Tuning the lattice parameter c of In4As3P (R3m) by pressure

The question here concerns In4As3P (R3m): for what pressure is its lattice parameter c equal to 41.35 Å, within 0.04 Å? I address it with PBEsol, as implemented in VASP 6.6.1. Calculations are available only at the following settings: 0, 1, 2 and 4 GPa.

A first calculation at 0 GPa yields 41.81 Å. The search has so far produced a value that is too high. As pressure usually shortens the lattice parameters, the setting to try next is 2 GPa. Its result is 41.37 Å. The result falls within the tolerance, and two runs were enough to reach it.